Among 14 crystals of space group P-6m2 that contain carbon, we look for a transverse speed of sound of 2.8 km/s, within 0.1 km/s. One candidate at a time, SevenNet-l3i5 calculations in SevenNet give the transverse speed of sound.

For each candidate we already know the mean atomic mass, as listed below.

\begin{tabular}{lr}
\hline
candidate & mean atomic mass (u) \\
\hline
TiNb2CN2 & 45.62 \\
Eu2Sc2As2C & 79.38 \\
Ca2Sc2As2C & 47.42 \\
MgScInC & 49.02 \\
VMo2C3 & 46.48 \\
MgTaInC & 83.02 \\
TaNbC2 & 74.47 \\
Mo2GeC & 69.14 \\
Ga2CO & 41.86 \\
Ba2Sc2As2C & 75.20 \\
WMo2C3 & 68.63 \\
Mo2SiC & 58.00 \\
Sr2Sc2As2C & 61.00 \\
Ta2Nb2CN3 & 75.22 \\
\hline
\end{tabular}

Earlier results for crystals of space group P-6m2 that contain carbon show that those with a higher mean atomic mass mostly have a lower transverse speed of sound. We use this to guide the choice. For Ga2CO, the first candidate, we get 3.2 km/s. Since the value is too high, we try MgScInC, which has a higher mean atomic mass (49.02 u). It gives 2.4 km/s. Fitting a straight line to the last two results gives about 45.44 u for the mean atomic mass. The closest candidate left is TiNb2CN2 (45.62 u), which yields 4.0 km/s. From the last two points, a straight line gave about 48.17 u for the mean atomic mass at the target. Ca2Sc2As2C, with 47.42 u, was nearest among those left and gave 2.7 km/s. The search therefore ends with this crystal as the one we are looking for.